For KCl (rock salt), the share of Cl replaced by F is varied until the lattice parameter a reaches 6.249 Å within 0.050 Å, with each run calculated by PBEsol in VASP. The choice is limited to 0, 25, 50, 75 and 100 %, because runs were possible only at these settings.

The first run, at 50 %, gives 5.901 Å. Because the value is too low and one run gives no direction, a second calculation is done at 75 %. The result is 5.652 Å.

The last two runs give a linear estimate of about 15 %. The nearest setting to this is 25 %, where the result is 6.094 Å. A straight line through the last two runs reaches the target at about 7 %. The nearest available setting is 0 %, which gives 6.248 Å. This is within the tolerance, so the search ended after four runs.